This section determines the pressure at which CrReO6 (P4/mmm) attains a mean nearest-neighbour distance of 1.8421 Å, with a tolerance of 0.0010 Å. All runs use PBE in the unnamed code. Calculations can be run only at the settings 0, 2.5, 5 and 10 GPa.

The first run, at 0 GPa, gives 1.8479 Å.

The value so far is too high. It is known that pressure usually brings the atoms closer together. The next setting is therefore 2.5 GPa, on the side this points to. It gives 1.8420 Å. The result falls within the tolerance around the target. The search is complete after two runs.